This section determines the strain along [110] under uniaxial stress at which the volume per atom of LaLuAl2O6 (I-42m) equals 10.70 Å³ to within 0.01 Å³, using MACE-MPA-0 calculations in MACE. Only the settings -2, -1, 0, +1 and +2 % are accessible to the calculations.

Starting at -2 %, the calculation returns 10.49 Å³. The current value is too low. It is known that stretching a crystal usually gives it more volume. The search therefore moves to -1 %, which yields 10.54 Å³. Linear estimation from the last two results places the target near +2.2 %. The closest setting available is +2 %, where the value is 10.69 Å³. Since this is within the tolerance, the search terminates here, having required three runs.

For reference, the runs described above are tabulated below in the sequence in which they were carried out.

| strain (%) | volume per atom (Å³) |
|---|---|
| -2 | 10.49 |
| -1 | 10.54 |
| 2 | 10.69 |